Screening of crystals of three elements with respect to maximum zone-centre phonon frequency without LO shift

The aim was to find which of 16 crystals of three elements has a maximum zone-centre phonon frequency without LO shift of 80.8 cm⁻¹ to within 20.0 cm⁻¹. Candidates were calculated one after another with CP2K at the PBEsol level. The following table lists the candidates together with their volume per atom, taken from earlier calculations.

```
candidate,volume per atom (Å³)
BaIBr (half-Heusler),42.93
GaAlAs2 (R3m),23.39
Hf2As2S (P-3m1),22.06
SrZn2N2 (P-3m1),13.33
AlAgTe2 (P3m1),26.76
NiRuSi (half-Heusler),13.64
LiCdPd2 (Heusler),15.22
Ge2SnPb (P-4m2),31.48
WMoO6 (Cmm2),13.91
Ba3ZnO (Pm-3m),32.53
Ta4Ge3C (P-43m),21.05
LuTaO4 (P-4m2),10.95
ZrHfS4 (P-4m2),19.87
RuWN2 (P3m1),11.17
Au2IBr (R3m),30.63
BaAlGe (P-6m2),28.52
```

The choice of the next candidate was based on earlier results for crystals of three elements, according to which a larger volume per atom is mostly accompanied by a lower maximum zone-centre phonon frequency without LO shift.

Initially, Au2IBr was calculated, and its maximum zone-centre phonon frequency without LO shift was found to be 153.3 cm⁻¹.

Since the value exceeded the target, Ba3ZnO, with a larger volume per atom of 32.53 Å³, was calculated next, yielding 195.8 cm⁻¹.

With Ba3ZnO, the result departed from the target despite the rule of thumb, so the volume per atom is evidently not decisive on its own. The search was then continued. A crystal with a larger volume per atom was required, since the result was too high. For BaIBr, with 42.93 Å³, the calculation yielded 94.2 cm⁻¹.

The target is met by BaIBr, with a value of 94.2 cm⁻¹, after three runs.